Crystals that contain lead and the search for a wanted Debye temperature

Among 11 crystals that contain lead, we seek a Debye temperature of 229 K, allowing a deviation of 5 K. Calculations with PBE in CP2K proceed one candidate at a time.

The table below lists the mean nearest-neighbour distance for every candidate, taken from earlier calculations.

```
candidate           mean nearest-neighbour distance (Å)
Pb2SeS (P4/mmm)                                  3.0745
LaPb3 (Cu3Au type)                               3.5304
SnPbTe2 (P4/mmm)                                 3.2531
Ge2PbC3 (P3m1)                                   2.0361
SiGe2Pb (F-43m)                                  2.5379
Sr5Pb3 (I4/mmm)                                  3.7752
SrPbF4 (R-3m)                                    2.5614
WPbO4 (I4_1/amd)                                 1.9208
LiRePb2O6 (Fm-3m)                                2.1008
Pb2SeS (Pmn2_1)                                  3.0001
MoPb2 (P6_222)                                   2.9935
```

The choice of the next candidate follows a trend seen in earlier results for crystals that contain lead: a larger mean nearest-neighbour distance mostly comes with a lower Debye temperature. We take Sr5Pb3 first and obtain a Debye temperature of 148 K. The value lies below the target. We therefore choose SnPbTe2, with a smaller mean nearest-neighbour distance of 3.2531 Å, and obtain 195 K. From a linear estimate through the last two points, the target requires a mean nearest-neighbour distance near 2.8754 Å. The nearest remaining candidate is MoPb2, at 2.9935 Å, which gives 201 K. Too low a value calls for a smaller mean nearest-neighbour distance. With 2.5614 Å, SrPbF4 fits, and its calculation yields 278 K. This search does not reach its target of 229 K. After four runs, the results and the guiding rule confine the mean nearest-neighbour distance of the wanted crystal to values between 2.5614 Å and 2.9935 Å, a range that no untried candidate occupies. The value nearest to it is 201 K, obtained for MoPb2.